Comparing crystals of space group P-3m1 against a target transverse speed of sound

The question is which of 11 crystals of space group P-3m1 has a transverse speed of sound of 2.686 km/s, within 0.050 km/s. To answer it, the transverse speed of sound is calculated with SevenNet-l3i5 in SevenNet, one candidate after the other. For each candidate, the volume per atom is already available from earlier calculations.

| candidate | volume per atom (Å³) |
|---|---|
| Hf2TiC2N | 11.6 |
| YIn2BiO6 | 15.2 |
| TaMoC2 | 11.4 |
| Ni2Pd | 12.7 |
| CaMg2Bi2 | 30.8 |
| CoCu | 11.5 |
| Ba3Nb2PbO9 | 16.7 |
| Ge2SnTeSe2 | 26.0 |
| Hf8Al4CN3 | 16.3 |
| Co3Ni2Ag | 12.0 |
| Ba3TiNb2O9 | 14.0 |

For crystals of space group P-3m1, earlier results suggest that the volume per atom and the transverse speed of sound tend to move in opposite directions. Candidates with a larger volume per atom are therefore expected to have a lower transverse speed of sound.

Calculating Ge2SnTeSe2 first gives a transverse speed of sound of 2.243 km/s.

This is too low, so a crystal with a smaller volume per atom is tried next: Ba3Nb2PbO9, whose volume per atom is 16.7 Å³. It gives 2.435 km/s.

Too low. A smaller volume per atom should help, so Ba3TiNb2O9 (14.0 Å³) comes next and yields 3.556 km/s.

Next comes Hf8Al4CN3, whose volume per atom of 16.3 Å³ is closest to the linear estimate of 16.1 Å³. Its result is 2.484 km/s.

A linear estimate based on the last two results points to a volume per atom of about 15.9 Å³, and YIn2BiO6, the nearest remaining candidate at 15.2 Å³, yields 2.669 km/s.

That matches the target of 2.686 km/s, so this is the crystal that was sought.